## Crystals that contain germanium: selection of a candidate by transverse speed of sound

Calculations with PBEsol, performed in the unnamed code for one candidate at a time, are used to find which of 13 crystals that contain germanium has a transverse speed of sound of 3.896 km/s to within 0.090 km/s. The candidates and their volume per atom, as known from earlier calculations, are given in the table below.

| candidate | volume per atom (Å³) |
|---|---|
| Si2GeSn3N8 (Cm) | 11.003 |
| Si3Ge2SnN8 (Cc) | 12.064 |
| SiGe2Sn3 (P3m1) | 28.026 |
| Ti3WSi2Ge2 (Pmmm) | 14.831 |
| Ti3TaSi2Ge2 (Pmmm) | 15.185 |
| MgCdGe (half-Heusler) | 21.718 |
| CoGe2 (fluorite) | 14.549 |
| Ti3MoGe2 (P-3m1) | 15.006 |
| Si6GeSn5N16 (P1) | 13.018 |
| SiGe2Sn3N8 (Cm) | 11.302 |
| Pd6SiGe2 (P-62m) | 14.411 |
| Si3GeSn2N8 (Cc) | 12.713 |
| Si3Ge3N8 (Cc) | 11.475 |

Earlier results for crystals that contain germanium show that those with a larger volume per atom mostly have a lower transverse speed of sound. This guides the choice of candidates.

The first candidate is MgCdGe, with a calculated transverse speed of sound of 2.044 km/s. The value is below the target. A smaller volume per atom is therefore sought, and Si3GeSn2N8 (12.713 Å³) is calculated next, giving 4.152 km/s. A linear estimate from the two latest results gives a volume per atom of approximately 13.807 Å³. Of the candidates not yet calculated, Pd6SiGe2 lies nearest at 14.411 Å³, and it yields 2.295 km/s. Drawing a straight line through the two most recent results, one expects the target at a volume per atom of roughly 12.947 Å³. Among those left, Si6GeSn5N16 (13.018 Å³) is nearest, and its result is 3.909 km/s. This result matches the target within the tolerance, so the crystal is the one being looked for. The search required four runs.